The question addressed here is which biaxial strain in the (0001) plane gives HfWN2 (P-6m2) a density of states near the Fermi level of 0.38 states/eV per atom, with a tolerance of 0.01 states/eV per atom. The answer is obtained from PBE calculations in Quantum ESPRESSO. The atomic positions and cell parameters were fixed at the result of a preceding relaxation with r2SCAN. Runs can be carried out at 0, +1.5, +3 and +4.5 % only.

An initial calculation at 0 % yields 0.25 states/eV per atom. At the extreme setting used first, the computed value is too low. The remaining settings lie on a single side, and +1.5 % is taken next. It gives 0.32 states/eV per atom. From the last two points, a linear estimate puts the target at roughly +2.8 %. Using +3 %, the nearest available setting, the calculation gives 0.38 states/eV per atom. As this lies within the tolerance, the search terminates here.